## Locating the biaxial strain in the (10-10) plane at which ZnHgSeS (P3m1) attains a given maximum zone-centre phonon frequency without LO shift

At what biaxial strain in the (10-10) plane does the maximum zone-centre phonon frequency without LO shift of ZnHgSeS (P3m1) reach 320.49 cm⁻¹, within 1.00 cm⁻¹? We answer this with r2SCAN calculations in GPAW. Runs are limited to -4.5, -3, -1.5 and 0 %, and no intermediate settings are available.

At -3 %, the starting point, the result is 314.28 cm⁻¹. Because this is below the target and one run cannot show the trend, a second run at -4.5 % is needed. It yields 321.07 cm⁻¹. The result is within the tolerance of the target value, so no further runs are needed.